**Search over biaxial strain in the (0001) plane for a set mean nearest-neighbour distance in Si3GeSnC3 (P3m1)**

Question: which biaxial strain in the (0001) plane brings the mean nearest-neighbour distance of Si3GeSnC3 (P3m1) to 1.9676 Å, within 0.0007 Å? Method: PBEsol in VASP 6.6.1. Runs are available only at -1.5, 0, +1.5 and +3 %.

Starting at 0 % gives a value of 1.9586 Å. The value so far is too low. It is known that stretching a crystal usually moves its atoms apart. The next setting is therefore +1.5 %. It gives 1.9626 Å.

A straight line through the last two runs reaches the target at about +3.4 %. The nearest available setting is +3 %. It gives 1.9676 Å. This is within the tolerance of the target. The search ends.